Among 12 crystals of space group P3m1 that contain nitrogen, you look for a density of states near the Fermi level of 0.455 states/eV per atom, with a tolerance of 0.020 states/eV per atom. The calculations run one by one in SIESTA with PBE. For each candidate we already know the volume per atom from previous calculations, as the table shows.

```
candidate  volume per atom (Å³)
TaMoCN                    10.85
MgGeSbN                   21.76
NbVN                      12.32
HfTiMoN3                  10.59
Ga2PN                     16.43
CrRuN2                    11.07
Ga2SbN                    20.42
TaW3CN3                   10.62
VW3CN3                    10.09
Nb2WCN2                   10.87
RuW3N4                    11.84
Ga2AsN                    17.77
```

For crystals of space group P3m1 that contain nitrogen, previous calculations show that volume per atom and density of states near the Fermi level mostly move in opposite directions. A larger volume per atom thus points to a lower density of states near the Fermi level, and we choose accordingly.

Ga2PN comes first, with a density of states near the Fermi level of 0.085 states/eV per atom.

Since the value falls short of the target, VW3CN3 comes next, with a smaller volume per atom of 10.09 Å³. It gives 0.451 states/eV per atom.

That matches the target of 0.455 states/eV per atom, and the search ends after two runs.